# Searching crystals of space group R32 for a wanted minimum direct gap

Here the search runs over crystals, not settings: 11 crystals of space group R32, each calculated in turn with PW91 in GPAW, until one has a minimum direct gap of 2.405 eV within 0.200 eV. Before these calculations, the structures had been relaxed with a different method, PBEsol. We already have the mean atomic mass for all of them, as listed below.

\begin{tabular}{lr}
\hline
candidate & mean atomic mass (u) \\
\hline
LaYAl2O6 & 37.78 \\
Sc2ZrPbO6 & 48.43 \\
SrAl2SnO6 & 35.63 \\
SrHfAl2O6 & 41.61 \\
KLiBi2O6 & 56.00 \\
ScAl2BiO6 & 40.39 \\
NaLiBi2O6 & 54.39 \\
SrZrAl2O6 & 32.88 \\
LaAl2BiO6 & 49.78 \\
ZnSiO3 & 28.29 \\
RbBe2BO3F2 & 22.26 \\
\hline
\end{tabular}

In earlier results for crystals of space group R32, the minimum direct gap mostly falls as the mean atomic mass rises, so a higher mean atomic mass points to a smaller minimum direct gap. This guides our choice.

First comes LaYAl2O6: 4.640 eV. Since the value is too high, the next candidate has a higher mean atomic mass: Sc2ZrPbO6 with 48.43 u, giving 2.384 eV. This crystal meets the target within the tolerance, and the search ends after two runs.